Among 9 crystals that contain lithium, the task is to identify a crystal whose minimum direct gap equals 1.14 eV within 0.20 eV. Each candidate in turn is calculated with revPBE in ABINIT. All structures entering these calculations had previously been relaxed with PBEsol.

The following table gives the mean atomic mass of each candidate, which is known beforehand.

```
candidate,mean atomic mass (u)
Li2SiO3 (Cmc2_1),15
Li2NbVO6 (R-3),25
LiSi2N3 (Cmc2_1),18
Li2VBiO6 (R3),37
Li2GePbSe4 (I-4),76
Li2NbBiO6 (R-3),41
LiAlS2 (P3m1),25
Li2GePbS4 (I-4),53
Li2GePbTe4 (I-4),101
```

Earlier results for crystals that contain lithium indicate that a higher mean atomic mass mostly goes together with a smaller minimum direct gap. The choice of candidates was based on this.

Starting with Li2NbBiO6, the calculated minimum direct gap is 1.74 eV. With the result too high, Li2GePbS4 is chosen next for its higher mean atomic mass of 53 u. It gives 1.87 eV. The calculation for Li2GePbS4 departs from the expected trend and moves away from the target. This indicates that other factors besides the mean atomic mass play a part. The search continues with the remaining candidates. With the result too high, Li2GePbSe4 is chosen next for its higher mean atomic mass of 76 u. It gives 1.27 eV. Since this lies within the tolerance, the crystal in question is the one sought, and the search stops after three runs.